ZrSeS (single layer): minimum direct gap controlled by biaxial strain in its plane

Question: at which biaxial strain in its plane does the minimum direct gap of ZrSeS (single layer) reach 2.36 eV, within 0.02 eV? Calculations with GLLB-SC in GPAW answer it. The geometries come from a prior relaxation with r2SCAN. Runs are possible only at the following settings: -1.5, 0, +1.5 and +3 %.

First run: −1.5 %, giving 2.22 eV. The value from the first run, taken at an end of the range, is too low. This leaves the settings on one side only, and 0 % comes next, giving 2.35 eV. The target 2.36 eV is met within the tolerance, and the search ends.